### Locating, among crystals that contain lead, a crystal of given formation energy

Which of 12 crystals that contain lead reaches a formation energy of -0.5434 eV/atom, within 0.0700 eV/atom? To answer this, I computed the formation energy of one candidate at a time with LAK in VASP. The mean atomic mass of each candidate is already known and is listed in the table below.

```
candidate                   mean atomic mass (u)
Ti2SnPb3O9 (Pm)                             65.3
TiSnPb2O6 (Pmm2)                            67.7
CsPbF3 (R3c)                                79.4
ZrTiPb2O6 (P4/mmm)                          64.9
CsPbCl3 (cubic perovskite)                  89.3
BaPbPBr (Pmm2)                             113.9
SrPt2PbO6 (P-6m2)                           78.1
Pb2TeO5 (C2/m)                              77.7
Ca2TiPbO6 (Fm-3m)                           43.1
Pb4Te3Se (Pm-3m)                           161.3
MoPb2O5 (C2/m)                              73.8
Cs4CaPb3Br12 (Im-3m)                       107.6
```

The choice of candidates was guided by earlier results for crystals that contain lead, in which a higher mean atomic mass was mostly accompanied by a higher formation energy.

My first calculation was for Cs4CaPb3Br12, giving -1.8410 eV/atom. With the result too low, I selected Pb4Te3Se, which has a higher mean atomic mass of 161.3 u. It yielded -0.5263 eV/atom. The crystal thus meets the criterion, and the search was complete after two runs.